Calculations with AM05 in SIESTA are used to identify, among 11 crystals that contain caesium, a crystal with a bulk modulus of 25 GPa, within 1 GPa. Candidates are taken one at a time.

Values of formation energy from earlier calculations are available for all candidates and are given below.

<table>
<tr><th>candidate</th><th>formation energy (eV/atom)</th></tr>
<tr><td>Cs4IBr3 (Im-3m)</td><td>-2.00</td></tr>
<tr><td>Cs4I3Br (Im-3m)</td><td>-1.91</td></tr>
<tr><td>CsRbCd2Br6 (Fm-3m)</td><td>-1.35</td></tr>
<tr><td>CsLiCrO4 (F-43m)</td><td>-2.22</td></tr>
<tr><td>CsPbIF2 (P4/mmm)</td><td>-2.00</td></tr>
<tr><td>Cs3KAu4 (Im-3m)</td><td>-0.19</td></tr>
<tr><td>CsMg4As2P (P4/mmm)</td><td>-0.66</td></tr>
<tr><td>CsK3Au4 (Im-3m)</td><td>-0.12</td></tr>
<tr><td>CsK2P (Heusler)</td><td>-0.27</td></tr>
<tr><td>CsLiMoO4 (F-43m)</td><td>-2.29</td></tr>
<tr><td>CsLiWO4 (F-43m)</td><td>-2.35</td></tr>
</table>

The choice was guided by a trend found in earlier results for crystals that contain caesium: where the formation energy is higher, the bulk modulus is mostly lower.

1. CsK2P is calculated first and gives 17 GPa.
2. To raise the result, a candidate with a lower formation energy is selected: CsRbCd2Br6 (-1.35 eV/atom), giving 25 GPa.

This crystal is therefore the one sought.